Searching crystals that contain barium for a target mean nearest-neighbour distance

This search asks which of 13 crystals that contain barium has a mean nearest-neighbour distance of 2.920 Å to within 0.040 Å. Candidates are calculated one by one with PBEsol, using Quantum ESPRESSO.

Each candidate's mean atomic mass is available in advance, as listed below.

\begin{tabular}{lrr}
\hline
candidate & structure & mean atomic mass (u) \\
\hline
BaSrAu10 & P6/mmm & 182.9 \\
BaTi2SnO6 & P4/mmm & 44.8 \\
Ba6NaLiN2 & P-6m2 & 88.2 \\
BaPd2AsP & P4mm & 91.2 \\
Ba2AuClO2 & R-3m & 89.8 \\
BaRh2 & cubic Laves & 114.4 \\
BaNaP & P-62m & 63.8 \\
BaNaZrBiO6 & F-43m & 55.7 \\
BaSrHg10 & P6/mmm & 185.9 \\
CsBaH3 & cubic perovskite & 54.7 \\
BaTe & rock salt & 132.5 \\
BaCa3Zr4O12 & P-42m & 40.7 \\
BaSrMo2O6 & P4/mmm & 51.3 \\
\hline
\end{tabular}

Earlier results for crystals that contain barium show that those with a higher mean atomic mass mostly have a larger mean nearest-neighbour distance. This guides the choice of candidates. The search begins with BaCa3Zr4O12. Its calculated mean nearest-neighbour distance is 2.165 Å. We need a higher value, so we choose BaTe with its higher mean atomic mass of 132.5 u. It gives 3.475 Å. A straight line through the last two points reaches the target at a mean atomic mass near 93.6 u. The best match left is BaPd2AsP, with a mean atomic mass of 91.2 u, which gives 2.626 Å. A straight line through the last two results puts the target at a mean atomic mass of about 105.5 u. Of the crystals left, BaRh2 comes nearest, at 114.4 u, and gives 2.911 Å. So this is the crystal that matches the target of 2.920 Å, and the search ends.